### Finding the biaxial strain in the (111) plane that gives W (bcc) a chosen Fermi velocity

This part searches for a value of the biaxial strain in the (111) plane that brings the Fermi velocity of W (bcc) to 8.60 ×10⁵ m/s. Results within 0.02 ×10⁵ m/s count as a match. The method is r2SCAN, and the program is the unnamed code. We were limited to runs at -2, -1, 0, +1 and +2 %.

The first calculation is at +2 %. The result is 8.28 ×10⁵ m/s.

The first result, taken at the outermost setting, was under the target. The search can only move one way from there, so +1 % followed, giving 8.37 ×10⁵ m/s.

The last two runs define a straight line. This line reaches the target at roughly −1.6 %. The run at the nearest setting, −2 %, gives 8.70 ×10⁵ m/s.

I drew a straight line through the last two results. It meets the target at about −1.1 %. The nearest setting is −1 %, which gives 8.60 ×10⁵ m/s.

This value is close enough to 8.60 ×10⁵ m/s. No further runs are needed.